The task: find the strain along [010] under uniaxial stress at which La4Cu2AgAuSe8 (P2) has a uniaxial stress of −0.65 GPa, give or take 0.10 GPa. Each trial is a PBEsol calculation run in VASP. For this exercise, a calculation can be done at -3, -1.5, +1.5 and +3 %, but not in between or beyond these values.

As a starting point we take +1.5 %, which gives 0.53 GPa. So far the result is too high. Here it helps that more stretching needs more tensile stress. Following that, we move to −1.5 %, which gives −0.62 GPa. This is within the tolerance, so the search ends here.